We want the volume per atom of Sc2AsTe (R-3m) at 23.28 Å³, within 0.02 Å³. Calculations with r2SCAN in the unnamed plane-wave code tell us which strain along [11-20] under uniaxial stress achieves this. Here the calculation accepts only a few settings, namely 0, +1, +2 and +3 %.

We begin at 0 %, which gives 22.94 Å³. The last value is too low, and stretching a crystal usually gives it more volume. So we step to +2 %, where the calculation returns 23.16 Å³. A straight line through the last two runs reaches the target at about +3.1 %. The nearest available setting is +3 %, which gives 23.28 Å³. The result matches 23.28 Å³ within the tolerance, which ends the search.

The table below lists every run described above, in the order in which we made them.

| strain (%) | volume per atom (Å³) |
|---|---|
| 0 | 22.94 |
| 2 | 23.16 |
| 3 | 23.28 |